### Search over biaxial strain in the (0001) plane for a target volume per atom in TiAl3O6 (R3)

At which biaxial strain in the (0001) plane does the volume per atom of TiAl3O6 (R3) come to 9.15 Å³, within 0.01 Å³? The question was answered with PBEsol calculations carried out in VASP 6.6.1. Runs are available at 0, +0.75, +1.5 and +2.25 % and at no other settings, which means the setting in question can only be one of these.

Starting at 0 %, the calculation gives 9.07 Å³.

It is known that stretching a crystal usually gives it more volume. With the current value too low, this pointed the search toward +1.5 %, and the run there gave 9.25 Å³.

Drawing a straight line through the two most recent points puts the target at roughly +0.67 %, and the run at +0.75 %, the nearest available setting, yields 9.16 Å³.

This satisfies the tolerance, and the search is complete.